Worked example: which of the mercury-doped crystals has the wanted substitution energy

Problem: which of 12 mercury-doped crystals has a substitution energy of 10.733 eV, within 0.100 eV? We calculate the substitution energy one candidate at a time, with r2SCAN in VASP 6.6.1.

Before starting, we collect the distance to the site's neighbours of each candidate. These results come from earlier calculations and appear in the table below.

```
candidate	crystal structure	defect	mean distance to neighbours (Å)
ZnCd3Se4	P-43m	Hg-doped, cell of 32 atoms	2.68
AlGa2InAs4	Pm	Hg-doped, cell of 32 atoms	2.62
AlGa3SbAs3	Amm2	Hg-doped, cell of 32 atoms	2.64
AlSb	Pa-3	Hg-doped, cell of 32 atoms	2.83
In4Sb3As	P-43m	Hg-doped, cell of 32 atoms	2.77
GaCuSn2O6	R3	Hg-doped, cell of 40 atoms	2.38
SrLaAlO4	I4mm	Hg-doped, cell of 35 atoms	2.19
NaInSe2	R-3m	Hg-doped, cell of 28 atoms	2.84
Ti2NbAl9	C2/m	Hg-doped, cell of 24 atoms	2.88
BPS4	I-4	Hg-doped, cell of 30 atoms	2.48
Al6GaSbP6	R3m	Hg-doped, cell of 42 atoms	2.64
InAuSb2	P3m1	Hg-doped, cell of 36 atoms	2.87
```

For mercury-doped crystals, earlier results link the distance to the site's neighbours to the substitution energy. A larger distance to the site's neighbours mostly comes with a lower substitution energy. The search follows this trend. We start with Hg-doped In4Sb3As. The calculation gives 0.998 eV. The result falls short of the target. The next candidate should have a smaller distance to the site's neighbours. We take Hg-doped SrLaAlO4, whose distance to the site's neighbours is 2.19 Å, and obtain 10.769 eV. The tolerance is met. We have found the crystal after two runs.